Tuning the mean nearest-neighbour distance of AlGa2In3Se6 (single layer) by biaxial strain in its plane

The question is which biaxial strain in its plane brings the mean nearest-neighbour distance of AlGa2In3Se6 (single layer) to 2.5796 Å, within 0.0020 Å. Each run uses PET-OMat-S in UPET 0.3.1. Only the settings 0, +1.2, +2.4 and +4.8 % are available for runs.

The search starts at +1.2 % and gets 2.5905 Å. Because stretching a crystal usually moves its atoms apart, a value that is too high points to 0 %. That setting gives 2.5782 Å. The result lies within tolerance, and the search is complete after two runs.